The target is a lattice parameter a of 4.7595 Å ± 0.0200 Å for TiSi2 (Fddd). The required share of Si replaced by Ge is found from PET-MAD-S 1.6 runs in UPET. The accessible settings are restricted to 0, 25, 50, 75 and 100 %.

At 25 %, the result is 4.8281 Å.

A second point is needed, as the value is too high and its trend unknown. At 50 %, it is 4.9065 Å.

A linear estimate from the last two runs points to about 3 %. We run the nearest setting, 0 %, and obtain 4.7644 Å.

The result lies within tolerance, so the search stops after three runs.

The following table collects all runs above, in order of execution.

| share replaced (%) | a (Å) |
|---|---|
| 25 | 4.8281 |
| 50 | 4.9065 |
| 0 | 4.7644 |